### NaLaZr2O6 (P4/mmm): volume per atom against pressure

Exercise: at which pressure does the volume per atom of NaLaZr2O6 (P4/mmm) reach 13.974 Å³, within 0.020 Å³? We answer this with PBE calculations in VASP. Consider only 0, 2, 4 and 6 GPa, since runs at any other setting are not possible here.

At 4 GPa, the calculation yields 13.813 Å³. The value so far is too low. Since pressure lowers the volume per atom, the next setting is 2 GPa. It gives 13.977 Å³. The tolerance is satisfied, and the search is complete.